### Target lattice parameter b for GeTe (single layer): a scan over share of Te replaced by S

This search looks for the share of Te replaced by S that brings the lattice parameter b of GeTe (single layer) to 6.095 Å. A deviation of up to 0.020 Å is accepted. All runs use PW91 in GPAW 26.7.0. The set of possible settings was limited to 0, 16.7, 50, 83.3 and 100 %.

The first run, at 50 %, gives 5.904 Å. The value falls short of the target. A second run at 16.7 % is needed to find the direction. It yields 6.035 Å. Fitting a straight line to the last two runs points to about 1 %. We take 0 % as the nearest option. The result is 6.081 Å. This value meets the target of 6.095 Å within the tolerance. The search is complete.

The runs described above are summarised here in the order in which they were performed.

\begin{tabular}{lr}
\hline
share replaced (\%) & b (Å) \\
\hline
50 & 5.904 \\
16.7 & 6.035 \\
0 & 6.081 \\
\hline
\end{tabular}